One of 11 crystals of space group P3m1 that contain nitrogen with a band gap of 2.832 eV, within a tolerance of 0.100 eV, is sought. The candidates are calculated in turn with WC, using SIESTA. Prior to these calculations, the structures had been relaxed with PBEsol.

For all candidates the mean atomic mass is known in advance. The values are given in the following table.

| candidate | mean atomic mass (u) |
|---|---|
| AlIn3N4 | 53 |
| AlGa2In3N6 | 50 |
| GaAlN2 | 31 |
| GaBAsN | 42 |
| ScAlInN3 | 38 |
| NbVN2 | 43 |
| AlGa2N3 | 35 |
| Ga3AlN4 | 37 |
| Sc2InN3 | 41 |
| AlGaAsN | 46 |
| ScAlN2 | 25 |

The choice is guided by a trend seen in earlier results for crystals of space group P3m1 that contain nitrogen: among them, a higher mean atomic mass mostly goes with a smaller band gap.

1. A value of 0.000 eV results for AlGaAsN, the first candidate.
2. A crystal with a lower mean atomic mass is needed because the last value is too low. The choice falls on GaAlN2 (mean atomic mass 31 u), which gives 2.798 eV.

This crystal is therefore the one that was sought, and the search ends.